The search varies the pressure until the volume per atom of Sr3Ru2O7 (I4/mmm) matches 12.61 Å³ within 0.02 Å³, using PBEsol in the unnamed code. Runs are possible at 0, 0.3, 0.7, 1.5, 3 and 5 GPa only.

At 5 GPa, the first calculation gives 12.36 Å³.

The value so far is too low. Since pressure lowers the volume per atom, the search moves to 0.7 GPa, which gives 12.66 Å³.

The last two runs, joined by a straight line, point to about 1.42 GPa. The search takes 1.5 GPa, the nearest available, and obtains 12.60 Å³.

This meets the target of 12.61 Å³ within the tolerance, so no further run follows.